The question for SrTiO3 (cubic perovskite) is which biaxial strain in the (001) plane gives a volume per atom of 11.942 Å³ within 0.020 Å³. Runs with SevenNet-l3i5+D3(BJ) in SevenNet settle it. The setting can take the values -1, -0.5, 0, +0.5 and +1 %, and runs at intermediate settings are not possible.

The first run, at 0 %, gives 12.017 Å³. Setting -1 % is tried next and gives 11.855 Å³. The choice follows from the last result being too high, since stretching a crystal usually gives it more volume. A linear estimate from the last two runs puts the target near -0.46 %. We run at -0.5 %, the closest available setting, and obtain 11.935 Å³. That meets the target of 11.942 Å³ within the tolerance. The search ends after three runs.